We search 12 crystals with the half-Heusler structure that contain germanium for an elastic constant C44 of 24.73 GPa. The tolerance is 3.00 GPa. Candidates are calculated one after the other with PBEsol in GPAW. Known values of formation energy from earlier calculations:

| candidate | formation energy (eV/atom) |
|---|---|
| CaMgGe | -0.5022 |
| ZrNiGe | -0.8545 |
| ZrPtGe | -1.0343 |
| SrMgGe | -0.4325 |
| NaAlGe | -0.0294 |
| HfNiGe | -0.7969 |
| NiSiGe | -0.3044 |
| HfPtGe | -0.9826 |
| LiAlGe | -0.2868 |
| BaMgGe | -0.3620 |
| HfPdGe | -0.7667 |
| TiNiGe | -0.7469 |

For crystals with the half-Heusler structure that contain germanium, formation energy and elastic constant C44 mostly move in opposite directions in earlier results. A higher formation energy therefore suggests a lower elastic constant C44.

For BaMgGe, the first candidate, the elastic constant C44 is 2.53 GPa. Since the value is too low, we try CaMgGe. Its formation energy of -0.5022 eV/atom is lower. The result is 25.24 GPa. It meets the target within the tolerance. The search ends after two runs.